This search looks for a density of 1.2 g/cm³, within 0.3 g/cm³, among 11 crystals of space group P-3m1. Each candidate is calculated in turn with MACE-MPA-0 in MACE. The following table gives the known mean atomic mass for all candidates.

```
candidate,mean atomic mass (u)
Ni3AuSn2,101.74
AlCo3,50.95
Zr3HfCr2N6,53.35
Al3NiRu2,56.96
HfCdCu2O4,60.25
Re2W,185.42
RbNa5,33.40
Na2PdC2,35.28
AlGaHg2O4,70.24
MgCd2O3,49.52
ScAl2BiO6,40.39
```

Earlier results for crystals of space group P-3m1 show that a higher mean atomic mass mostly goes with a higher density. This trend guides the choice of candidates.

The first candidate is ScAl2BiO6. Its density comes out as 5.7 g/cm³. Since the value is above the target, we try RbNa5, with a lower mean atomic mass of 33.40 u. This gives 1.2 g/cm³. It matches 1.2 g/cm³ within the tolerance. The search ends after two runs.